**Adjustment of thickness of a film with (110) faces to reach a target surface energy in AlCo (CsCl type)**

To establish the thickness of a film with (110) faces that gives AlCo (CsCl type) a surface energy of 2.237 J/m², within 0.010 J/m², a series of SevenNet-0 calculations is run in SevenNet 0.13.0. Calculations are available only at 4, 8.1, 12.1 and 16.1 Å.

Starting at 12.1 Å, the calculation gives 1.986 J/m². This is below the target. As a single run does not show which direction to take, a second run is made at 16.1 Å. It gives 1.982 J/m². The change went in the wrong direction, so the search turns to the opposite side. At 8.1 Å the value is 2.028 J/m². The direction of the last step was correct, but its size was not sufficient. A run further on, at 4 Å, yields 2.235 J/m². This satisfies the tolerance. The search therefore ends, having required four runs in total.